Using PBEsol in VASP, I searched for the biaxial strain in the (0001) plane at which the minimum direct gap of Al3GaInP5 (R3m) equals 1.18 eV, within a tolerance of 0.02 eV. As it stands, we can compute results at 0, +1.2, +2.4 and +3.6 % and at no other settings.

At 0 %, the first calculation gave 1.29 eV.

With the extreme setting of the first run giving too high a result, every remaining candidate lay on a single side of it. Of these, +1.2 % was tried next, and the calculation returned 1.19 eV. With this result the target is met within the tolerance, after two runs.